## Screening crystals of 5 elements for a target transverse speed of sound

The question is which of 14 crystals of 5 elements has a transverse speed of sound of 2.408 km/s, within 0.040 km/s. The transverse speed of sound is calculated for one candidate at a time with PBEsol in the unnamed plane-wave code. Known in advance, the mean atomic mass of the candidates is shown below.

| candidate | mean atomic mass (u) |
|---|---|
| CdAu2PbTeS3 (Cm) | 117 |
| AlAgSiTe3Se (P1) | 89 |
| NaLi2Lu3Rh3Sb3 (Imm2) | 103 |
| BaSrCu2S2F2 (P4mm) | 57 |
| ZnAg2GeTe2Se2 (P1) | 96 |
| Li2In4Bi2SeS3 (C2) | 89 |
| Mg3Zn2CdSe3S3 (P31m) | 54 |
| MgTiZnSnO6 (R3) | 35 |
| Ga2CuAgTe3Se (Pc) | 97 |
| LaAg2BiSe2O2 (P4mm) | 94 |
| AlGaCu2Te2Se2 (C2) | 80 |
| AlGaCuAgTe4 (I-4) | 97 |
| MgZnGaAgS4 (I-4) | 49 |
| Ba2SrCaLi4Bi4 (C2/m) | 106 |

For crystals of 5 elements, earlier results point to a link: a higher mean atomic mass usually comes with a lower transverse speed of sound. The search uses this as a guide.

The first candidate is Li2In4Bi2SeS3, with a transverse speed of sound of 1.572 km/s. The value lies below the target, so the search turns to a lower mean atomic mass and takes Mg3Zn2CdSe3S3, at 54 u. This gives 2.239 km/s. A straight line through the last two results puts the target at a mean atomic mass of about 45 u. Of those left, MgZnGaAgS4 comes nearest (49 u), and it gives 2.430 km/s. Thus the crystal being looked for is found after three runs.